For SiC (wurtzite), the biaxial strain in the (0001) plane is varied until the density reaches 3.08 g/cm³ within 0.01 g/cm³, with each run calculated by PET-OMat-S in UPET. The choice is limited to -1.5, -0.75, 0, +0.75 and +1.5 %, because runs were possible only at these settings.

We start at 0 %, which gives 3.17 g/cm³. Up to this point the value was too high. It is known that stretching a crystal usually lowers its density, so the search moved to +0.75 % and obtained 3.13 g/cm³.

A linear estimate based on the last two runs points to about +1.69 %. We therefore run at +1.5 %, the closest available setting, and obtain 3.08 g/cm³. This result, 3.08 g/cm³ at +1.5 %, lies close enough to 3.08 g/cm³, and the search stops here.